For Ti2SiGe (C2/m), a mean nearest-neighbour distance of 2.6120 Å is wanted, within 0.0020 Å. The biaxial strain in the (001) plane that gives it is found from PBEsol calculations in GPAW 26.7.0. The runs are limited to -1, 0, +1 and +2 %.

The search is started at 0 %. The result is 2.6163 Å. -1 % is chosen next. The reason is that the current value is too high and stretching a crystal usually moves its atoms apart. The run at -1 % gives 2.6064 Å. No setting meets the tolerance. The target of 2.6120 Å lies between the results of -1 % and 0 %, which are neighbours among the available settings. Neither result is close enough. The nearest is obtained with 0 %, at 2.6163 Å. A straight line between the two results reaches the target at about -0.4 %.